### The band gap of crystals that contain magnesium: picking a crystal that meets a target

We are looking for a band gap of 2.4 eV, within 0.2 eV, among 13 crystals that contain magnesium. The band gap is calculated for one crystal at a time, with PBE in GPAW 26.7.0. Here is the formation energy of each candidate, taken from earlier calculations.

```
candidate            formation energy (eV/atom)
Mg2SiSnAs4 (C2)                          -0.311
MgSiN2 (Pna2_1)                          -1.119
Mg3ZnSeS3 (Amm2)                         -1.240
MgZnCd6Hg2Te10 (Pm)                      -0.442
Mg3SiO5 (R3m)                            -2.579
MgZn2SeS2 (I-4m2)                        -0.979
CaMgS2 (R-3m)                            -1.781
Mg8SiSn3 (Pm-3m)                         -0.171
MgCd2Se3 (I-4m2)                         -0.837
Mg6ZnCdSe8 (C2/m)                        -1.026
MgSiO3 (R-3)                             -2.650
MgPb (C2/m)                              -0.056
Mg2Ni3P (R-3m)                           -0.489
```

Among crystals that contain magnesium, a higher formation energy has mostly gone with a smaller band gap in earlier results, which tells us where to look. We start with Mg2SiSnAs4, which gives 0.8 eV. Being below the target, the result points to a lower formation energy. For Mg6ZnCdSe8 (formation energy -1.026 eV/atom), the calculation gave 0.5 eV. So Mg6ZnCdSe8 did not behave as the rule of thumb predicts. The formation energy does not tell the whole story, but we continue the search. Since the result is too low, CaMgS2 comes next. Its formation energy of -1.781 eV/atom is lower. The calculation gives 2.8 eV. Since the result exceeds the target, the next candidate has a higher formation energy. This is Mg3ZnSeS3 (-1.240 eV/atom), which gives 2.4 eV. So this crystal is the one we were looking for.